Films that contain tungsten with a given density of states near the Fermi level

The search seeks, among 13 films that contain tungsten, one with a density of states near the Fermi level of 1.03 states/eV per atom to within 0.03 states/eV per atom, calculating each candidate in turn with LDA in the unnamed plane-wave code. Earlier calculations give the following mean nearest-neighbour distances for the candidates.

```
candidate	crystal structure	film	mean nearest-neighbour distance (Å)
Ti5WC6(100)	C2/m	19.2 Å	2.100
WMo2C3(11-20)	P-6m2	5.8 Å	2.070
WMoSi4(100)	Cmmm	11.2 Å	2.524
CoRe2W(10-10)	–	9 Å, W at the surface	2.577
NbWCN(010)	Cm	8.7 Å	2.100
TiWC2(11-20)	R-3m	7.6 Å	2.064
WMo2(10-10)	CdI2 type	15.3 Å	2.610
WMoN2(11-20)	P3m1	4.2 Å	2.047
WSiGe(010)	Cmmm	4.0 Å	2.532
Ti2Ta5W7(100)	–	11 Å, Ti at the surface	2.674
TiW(100)	Cmmm	4.7 Å	2.578
TaW(100)	Cmmm	9.6 Å	2.670
Ta5Nb2W7(100)	–	11 Å, Nb at the surface	2.676
```

Earlier results for films that contain tungsten show that those with a larger mean nearest-neighbour distance mostly have a higher density of states near the Fermi level, which guides the choice of candidates.

Calculation begins with CoRe2W(10-10), whose density of states near the Fermi level is 1.11 states/eV per atom.

Too high, so the search turns to a smaller mean nearest-neighbour distance, choosing WMoSi4(100) (2.524 Å), which gives 0.42 states/eV per atom.

Since the value is too low, WSiGe(010) follows, with its larger mean nearest-neighbour distance of 2.532 Å. The result is 1.01 states/eV per atom.

This meets the target of 1.03 states/eV per atom within the tolerance, so the crystal is the one looked for.